Suppose we need the mean nearest-neighbour distance of HfZn3Ga3 (R-3m) to be 2.7227 Å, within 0.0020 Å. Calculations with r2SCAN+SOC in the unnamed code tell us which biaxial strain in the (0001) plane achieves this. Calculations are available only at the following settings: -1.5, -1, -0.5 and 0 %.

Starting at 0 %, the result is 2.7503 Å.

With the result too high, we can rely on a simple physical fact: stretching a crystal usually moves its atoms apart. The setting that this suggests next is -1 %, and it gives 2.7228 Å.

This is close enough to 2.7227 Å to end the search, which took two runs in total.